### Finding the strain along [010] under uniaxial stress that gives GeSnO4 (Cmmm) the wanted volume per atom

The volume per atom of GeSnO4 (Cmmm) should come to 10.544 Å³, within 0.010 Å³. I searched for the strain along [010] under uniaxial stress that does this, using rigid-ion Morse in LAMMPS 22 Jul 2025. Keep in mind that the settings are limited to -1.2, 0, +1.2 and +2.4 %.

I started at 0 %. That gave 10.636 Å³.

So far the value is too high. Since stretching a crystal usually gives it more volume, the next setting should be −1.2 %. It gives 10.543 Å³. This lies within the tolerance of the target. The search took two runs.